Adjusting share of Te replaced by S to set the maximum zone-centre vibration frequency of ZnHg2Te3 (Imm2)

The aim is to find the share of Te replaced by S at which the maximum zone-centre vibration frequency of ZnHg2Te3 (Imm2) equals 161.50 cm⁻¹ to within 7.00 cm⁻¹. Calculations were performed with PBE in VASP 6.6.1. Within this data set, the setting takes the values 0, 33.3, 66.7 and 100 % only.

The initial calculation at 100 % yields 291.60 cm⁻¹.

A value that is too high at the very end of the range leaves only the settings on one side to be tried, and the search accordingly moved to 33.3 %, where the result was 275.32 cm⁻¹.

The target has not yet been reached in this direction. A run further on, at 0 %, gives 160.41 cm⁻¹.

This meets the target within the tolerance, so the search terminates.

Interpolation between the runs places exactly 161.50 cm⁻¹ at about 0.3 %.